## Finding a desired mean nearest-neighbour distance among crystals of 5 elements

This search covers 14 crystals of 5 elements. We seek a mean nearest-neighbour distance of 2.200 Å within 0.030 Å. Each candidate is calculated in turn with SevenNet-l3i5 in SevenNet 0.13.0.

The table lists the mean atomic mass of each candidate, which is already known.

```
candidate,structure,mean atomic mass (u)
BaZrHfPbO6,Pmm2,71.02
AlGa2In5Sb5P3,Pm,90.14
SrCaTiRuO6,Pmmm,37.26
Ce4Fe2IrRuSi4,I-42m,89.82
MgCdGeSnO6,R3,42.40
AlGaInBN4,Pm,34.80
VNi2Pd3SiGe2,Pm,73.44
BaSrZrHfO6,Pmmm,59.07
Zr4TaNbW2C8,P-1,68.91
ScGaSiGeO7,P1,29.76
KCaCO3F,P-6m2,22.60
Ta2NbCo3SiGe2,Amm2,89.44
SrZrTiSnO6,F-43m,44.14
KNaNbBiO6,Pmmm,46.00
```

The choice follows a trend from earlier results for crystals of 5 elements: where the mean atomic mass is higher, the mean nearest-neighbour distance is mostly larger.

The search begins with Zr4TaNbW2C8, which gives 2.251 Å. This is too high, so a crystal with a lower mean atomic mass is next: BaSrZrHfO6, with 59.07 u. It gives 2.263 Å. For BaSrZrHfO6, the value went the wrong way. The mean atomic mass alone does not decide the result. We continue. Since the value is too high, we try SrZrTiSnO6. Its mean atomic mass of 44.14 u is lower. The result is 2.163 Å. A straight line gives about 49.66 u for the mean atomic mass. Among the remaining crystals, KNaNbBiO6 (46.00 u) is nearest. The result is 2.196 Å. The result is close enough to 2.200 Å, so this is the crystal looked for.